Finding the pressure that gives Mg3Sb2 (P-3m1) a desired lattice parameter a

At which pressure does the lattice parameter a of Mg3Sb2 (P-3m1) come to 4.50 Å, within 0.01 Å? We settle this by calculations with PBEsol in Quantum ESPRESSO. Calculations are available only at the following settings: 0, 1, 2 and 3 GPa.

The first run, at 0 GPa, gives 4.55 Å. The value so far is too high. Since pressure usually shortens the lattice parameters, the next setting to try is 1 GPa, which gives 4.52 Å. Following a straight line through the previous two results leads to about 1.7 GPa, so the next run is at 2 GPa. It gives 4.49 Å. This is close enough to 4.50 Å to end the search, which took three runs in total.

It is useful to see these runs side by side, so the table below repeats each of them in the order in which it was made.

```
pressure (GPa)  a (Å)
0                4.55
1                4.52
2                4.49
```